Which of 12 crystals that contain tantalum has a Young's modulus of 222.2 GPa, within 10.0 GPa? Candidates were calculated one after another with PET-OMat-S in UPET. For each candidate, the table below lists the volume per atom from earlier calculations.

| candidate | volume per atom (Å³) |
|---|---|
| Ti4Ta2CrAlC4 (P-3m1) | 12.76 |
| TaNbVC3 (C2/m) | 10.59 |
| TaNbMo2 (Cmmm) | 16.92 |
| TaPb2BiS6 (C2/m) | 25.42 |
| Ta4CrRu3N4 (I4mm) | 11.98 |
| TaNbC2 (Pmm2) | 11.68 |
| TaNb5CN2 (Cm) | 13.91 |
| Ta3WN4 (P-6m2) | 10.82 |
| TiTaAl2 (I4/mmm) | 16.41 |
| TaNb2VN4 (R3m) | 10.56 |
| TaNbN (P3m1) | 13.73 |
| Ta3SiC4 (P-43m) | 13.31 |

For crystals that contain tantalum, earlier results indicate that the Young's modulus is mostly lower where the volume per atom is larger. This served as a guide in the search.

Starting with Ta3WN4, we obtain a Young's modulus of 509.4 GPa.

Next, TaNbMo2 was chosen for its larger volume per atom of 16.92 Å³, since the previous value was too high. It yields 162.6 GPa.

From the last two results, a straight line meets the target at a volume per atom of roughly 15.87 Å³. Among those left, TiTaAl2 is nearest with 16.41 Å³, and its result is 181.8 GPa.

With the value below the target, we turned to TaNbN, whose volume per atom is smaller at 13.73 Å³, giving 230.2 GPa.

Since its value matches the target of 222.2 GPa within the tolerance, this crystal is the one that was looked for.